Among 12 crystals of three elements, we are looking for a Young's modulus of 416.71 GPa, within 10.00 GPa, calculating one candidate after another with PET-MAD-S 1.6 in UPET 0.3.1. The table below collects the volume per atom of each candidate, taken from earlier calculations.

```
candidate  structure  volume per atom (Å³)
CuAu2Sn3        C2/m                  21.5
AlGa4P5         Imm2                  20.3
Na2BrF        P4/mmm                  20.5
In5As2P3          Cm                  26.8
Ga2InP3        I-4m2                  22.0
KTiS2          P-3m1                  20.5
CaLa3Sn2       P-3m1                  31.5
CdSiAs2          R3m                  25.0
Ga2In3N5        Imm2                  13.8
Ti3VB4            Pm                  10.2
AlGa2N3         Immm                   9.0
Ir3Te5Se          Cm                  23.6
```

For crystals of three elements, past results suggest that a lower Young's modulus usually comes with a larger volume per atom. We pick candidates with that in mind.

The search opens with Na2BrF. Its Young's modulus is 41.07 GPa. Too low. Going to a smaller volume per atom, we tried AlGa2N3 (9.0 Å³) and got 417.03 GPa. With that, we have found the crystal we wanted, and no further candidates need checking.